**Tuning the band gap of Ga2O3 (C2/m) through the thickness of a film with (001) faces**

At which thickness of a film with (001) faces does the band gap of Ga2O3 (C2/m) reach 1.02 eV, within 0.02 eV? We answer this with PBE calculations in Quantum ESPRESSO. We can run calculations at 5.7, 11.4, 17.1 and 22.9 Å, and at no other settings.

At 17.1 Å, the starting point, the result is 0.98 eV. Since the result is too low and the direction is not yet known, a second run at 22.9 Å is needed. It yields 0.95 eV. That moved away from the target, so we turn around and try 5.7 Å, which yields 1.31 eV. The runs at 5.7 Å and 17.1 Å fall on either side of the target. A run at 11.4 Å, between the two, gives 1.03 eV. This is close enough to the target of 1.02 eV, within the tolerance, and the search ends after four runs.